Searching films that contain gold for a target maximum atomic spin moment

Goal: find which of 13 films that contain gold comes to a maximum atomic spin moment of 3.9 μB, within 0.1 μB. I ran PBEsol in VASP 6.6.1, one candidate after another.

Earlier calculations already give the density of states near the Fermi level for all candidates. Here they are:

```
candidate       crystal structure                     film  DOS within 0.2 eV of the Fermi level (states/eV per atom)
Ti3Ag2Au4(001)                  –  13 Å, Ag at the surface                                                       1.06
MnAu4(110)                   I4/m                    4.5 Å                                                       0.32
InCoAuBi(010)              Pmn2_1                   21.3 Å                                                       0.69
Mn3AuPd2(010)                Cmmm                    6.0 Å                                                       0.60
VAu4(110)                    I4/m                    9.1 Å                                                       0.89
Ni4AuPt(110)                    –   8 Å, Au at the surface                                                       1.60
MnAu2(001)                 I4/mmm                   13.0 Å                                                       0.50
InCo2Au(100)                    –   7 Å, Co at the surface                                                       1.58
Ti3Au2Pt(110)                   –   7 Å, Pt at the surface                                                       1.17
Ti3Au4Hg2(001)                  –  13 Å, Hg at the surface                                                       0.72
NiAu(001)                    C2/m                    8.6 Å                                                       1.27
Co3Au(111)             Cu3Au type                    6.3 Å                                                       0.87
Mn2AlAu(110)                 Pmmm                    4.5 Å                                                       0.96
```

Earlier results for films that contain gold show that those with a higher density of states near the Fermi level mostly have a smaller maximum atomic spin moment. I used this to guide the choice.

I started with Ti3Au4Hg2(001), which gives 0.5 μB.

That is too low, so next is a crystal with a lower density of states near the Fermi level: MnAu4(110), with 0.32 states/eV per atom. It gives 4.0 μB.

This is the crystal I was looking for, so the search ends here.